## Screening crystals that contain cadmium by formation energy

Using LAK in VASP, we calculate the formation energy of 11 crystals that contain cadmium one at a time until one comes to -1.7845 eV/atom, within 0.0700 eV/atom.

The table below lists the known mean atomic mass of each candidate.

| candidate | structure | mean atomic mass (u) |
|---|---|---|
| CdSnP2 | I-42d | 73 |
| BaCdC2O6 | R-3m | 37 |
| K4CdAs2 | R-3m | 60 |
| AlGaCdSe4 | I-4 | 75 |
| CdPbS2 | P4/mmm | 96 |
| Cd3SeO2 | P-3m1 | 75 |
| Sr4MgCdSi4O14 | P-4 | 34 |
| Cd4SiSnO8 | P2/m | 52 |
| ZrCd | P4/nmm | 102 |
| MgCdSeS | Pmm2 | 62 |
| Mg2Cd2TeSe3 | Cm | 80 |

For crystals that contain cadmium, earlier results suggest that the formation energy is mostly higher where the mean atomic mass is higher. We let this guide the search.

Starting with ZrCd, we get -0.0882 eV/atom. The result is above the target, so we pick a crystal with a lower mean atomic mass. K4CdAs2, at 60 u, gives -0.5432 eV/atom. To bring the result down, we choose Sr4MgCdSi4O14, whose mean atomic mass is lower at 34 u. The calculation gives -3.1462 eV/atom. Going by a linear estimate through the last two results, the target lies at a mean atomic mass near 48 u. Among the remaining crystals, Cd4SiSnO8 is closest with 52 u, and it gives -1.7897 eV/atom. The value agrees with the target within the tolerance, and the search is complete after four runs.